Among 13 crystals that contain sulfur, we seek one with a density of 7.55 g/cm³, allowing a deviation of 0.10 g/cm³. Each candidate is calculated separately with PBE, using GPAW 26.7.0.

For every candidate, the mean atomic mass is known in advance and is listed in the following table.

```
candidate         mean atomic mass (u)
Cd2Pb2Se3S (Pm)                  113.5
Pb4SeS3 (P2/c)                   125.5
HfTi3S2O6 (C2/m)                  40.2
LiPS3 (C2/m)                      26.8
NaBiSeS (I4_1md)                  85.8
FeCo3S8 (R-3)                     40.8
Hf3SnS8 (P-4m2)                   75.9
Ba2SeS (P4/mmm)                   96.4
LuS (rock salt)                  103.5
Cu2S (Pn-3m)                      53.1
PbS (wurtzite)                   119.6
Y4As2S3 (P-6m2)                   66.8
Zr3Te2S (R32)                     93.5
```

In earlier results for crystals that contain sulfur, a higher density mostly appears together with a higher mean atomic mass, and the search used this relation to decide which candidates to calculate.

A first calculation, for Y4As2S3, returns 4.35 g/cm³.

That result is too low, so the next candidate is a crystal with a higher mean atomic mass: Pb4SeS3, whose mean atomic mass is 125.5 u. It gives 7.52 g/cm³.

That result matches the target of 7.55 g/cm³, so this crystal is the one that was sought.